This search goes through 9 crystals that contain magnesium to find a Debye temperature of 308.7 K, within 8.0 K. One candidate is calculated at a time, using PET-MAD-S 1.6 in UPET 0.3.1.

The table below gives the volume per atom of every candidate, taken from earlier calculations.

| candidate | structure | volume per atom (Å³) |
|---|---|---|
| Mg6TeSeS4 | P3m1 | 24.9 |
| MgPbTeSe | R3m | 27.8 |
| Mg3Cd3Te5Se | P3m1 | 33.4 |
| Mg4PbS5 | I4/mmm | 19.9 |
| Mg5Te4S | I4/mmm | 24.8 |
| Mg2AlAgS4 | Aem2 | 22.0 |
| Li6Mg5Al | P3m1 | 20.1 |
| MgZn2Te2Se | P3m1 | 28.1 |
| Mg4Te3S | P-4m2 | 30.6 |

Earlier results for crystals that contain magnesium show that those with a larger volume per atom mostly have a lower Debye temperature. This guides the choice of the next candidate. The first calculation, for Li6Mg5Al, gives 402.5 K. The value lies above the target, so the next candidate needs a larger volume per atom. Mg6TeSeS4, with 24.9 Å³, gives 305.6 K. The result meets the target value 308.7 K. This crystal is the one sought, found after two runs.